## Target mean nearest-neighbour distance of Lu2Al8Co (P4/mmm) and the corresponding shear strain between [100] and [001]

The question is at which shear strain between [100] and [001] the mean nearest-neighbour distance of Lu2Al8Co (P4/mmm) comes to 2.691 Å, within 0.001 Å. It was answered by calculations with PET-OMAD-S using UPET. Results can be obtained at 0, +0.75, +1.5 and +2.25 %, and at no other settings.

Initially, a value of 2.700 Å was obtained at +0.75 %.

The result exceeds the target. Since one run cannot indicate the direction, a further run was made at +2.25 %, which yielded 2.688 Å.

The results at +0.75 % and +2.25 % bracket the target. At +1.5 %, between them, 2.695 Å was obtained.

Between +1.5 % and +2.25 %, two neighbouring settings, the target of 2.691 Å is passed, but neither result lies within the tolerance. The nearer one belongs to +2.25 % and amounts to 2.688 Å. On a straight line between the two, the target would be reached at about +1.93 %.

A complete list of the runs, arranged in order of execution, is given in the following table.

| strain (%) | mean nearest-neighbour distance (Å) |
|---|---|
| 0.75 | 2.700 |
| 2.25 | 2.688 |
| 1.5 | 2.695 |